Adjusting the density of ScGe2SbTe5 (P3m1) by varying the biaxial strain in the (0001) plane

Here the aim is to adjust the biaxial strain in the (0001) plane until the density of ScGe2SbTe5 (P3m1) comes within 0.020 g/cm³ of 5.895 g/cm³. Each run is a calculation with rev-vdW-DF2 in VASP. The calculations can be carried out only at the following settings: -3, -1.5, 0, +1.5 and +3 %.

A first calculation is made at -3 %. The result is 6.239 g/cm³. The value so far is too high. We know that stretching a crystal usually lowers its density, so the next setting to try is -1.5 %. It gives 6.121 g/cm³.

Assuming a straight line through the two most recent points, we expect the target at about +1.4 %. The run at +1.5 %, the nearest available setting, gives 5.907 g/cm³. With this result the target is met within the tolerance. In total the search required three runs.